This section follows a search through 16 crystals that contain indium for an elastic constant C33 of 140.5 GPa, with a tolerance of 7.0 GPa, where each candidate was calculated in turn with PBEsol in the unnamed plane-wave code.

The following table gathers the mean nearest-neighbour distance of the candidates, taken from earlier calculations.

| candidate | mean nearest-neighbour distance (Å) |
|---|---|
| YInN2 (P4/mmm) | 2.385 |
| Al2InAsP2 (P3m1) | 2.401 |
| In2SbP (P3m1) | 2.621 |
| GaInO3 (R3c) | 1.978 |
| InAu4Sn2Sb (I4/mmm) | 2.802 |
| GaIn6Sb7 (R3m) | 2.784 |
| LiInTe2 (R-3m) | 2.971 |
| LuAlIn2O6 (R3) | 2.002 |
| SrMg2AlIn (I4mm) | 2.916 |
| AlGa2In2As5 (I-4m2) | 2.498 |
| YInCO (P6_3mc) | 2.215 |
| In4SbAsP2 (I-42m) | 2.610 |
| KInSe2 (R-3m) | 2.899 |
| AlGa2In3P6 (P3m1) | 2.426 |
| InSb2BrO4 (P4/mmm) | 2.319 |
| AlGaIn2Se6 (P-6m2) | 2.565 |

For crystals that contain indium, previous results indicate that the elastic constant C33 is mostly lower when the mean nearest-neighbour distance is larger, and the search made use of this.

Starting with SrMg2AlIn, the calculation yields 64.2 GPa. The value is too low, which points to a crystal with a smaller mean nearest-neighbour distance, and In4SbAsP2, whose mean nearest-neighbour distance is 2.610 Å, yields 80.0 GPa. To raise the value, the search moves to a smaller mean nearest-neighbour distance and takes YInN2 (2.385 Å), which gives 300.4 GPa. The two most recent results, joined by a straight line, point to a mean nearest-neighbour distance near 2.548 Å, and AlGaIn2Se6, with 2.565 Å the closest of those left, gives 119.4 GPa. From a straight line through the last two results, the target should lie at a mean nearest-neighbour distance of about 2.544 Å. Among the remaining crystals, AlGa2In2As5, at 2.498 Å, is closest and gives 94.9 GPa. That AlGa2In2As5 moves the result away from the target shows that the mean nearest-neighbour distance is not the only factor at work, and the search carries on. Being too low, the result leads to Al2InAsP2, a candidate with a smaller mean nearest-neighbour distance of 2.401 Å. Its calculation gives 142.9 GPa. Al2InAsP2 meets the target with 142.9 GPa, close to 140.5 GPa, after six runs in all.